The biaxial strain in the (001) plane is varied until the density of SrYCo4C4 (F222) equals 6.59 g/cm³ to within 0.01 g/cm³. Each run is a calculation with PET-OMat-S in UPET 0.3.1. Calculations are available only at the following settings: -3, -2, -1 and 0 %.

At -3 %, the starting point, the calculation returns 6.75 g/cm³. At this stage the result is too high. It is known that stretching a crystal usually lowers its density. The search therefore moves to -2 %, where the calculated value is 6.70 g/cm³. The straight line through the two latest results crosses the target at about +0.2 %. Accordingly, the next run is made at 0 %, the closest available setting. It gives 6.59 g/cm³. The deviation from 6.59 g/cm³ is within the tolerance. The search is therefore complete after three runs.

A complete record of the runs described above, in the order of execution, is given below.

```
strain (%)  density (g/cm³)
-3                     6.75
-2                     6.70
0                      6.59
```